This section searches for the biaxial strain in the (100) plane that gives Si3Ge3N8 (Pm) a minimum direct gap of 3.140 eV, within 0.010 eV, using PBE in Quantum ESPRESSO. Only the settings -1.5, -0.75, 0, +0.75 and +1.5 % can be used for runs.

The search begins with a run at 0 %, which gives 3.166 eV. Since the result is too high and a single point says nothing about the direction, we add a run at -0.75 %, which gives 3.220 eV. Moving that way made things worse, so the next run is at +1.5 %, on the opposite side. It yields 3.009 eV. The runs at 0 % and +1.5 % fall on either side of the target. At +0.75 %, which lies between them, the result is 3.094 eV. The target of 3.140 eV lies between the results for 0 % and +0.75 %, which are neighbouring settings, but neither result is within the tolerance. The closer of the two is 0 %, with 3.166 eV. A straight line between the two results reaches the target at about +0.27 %.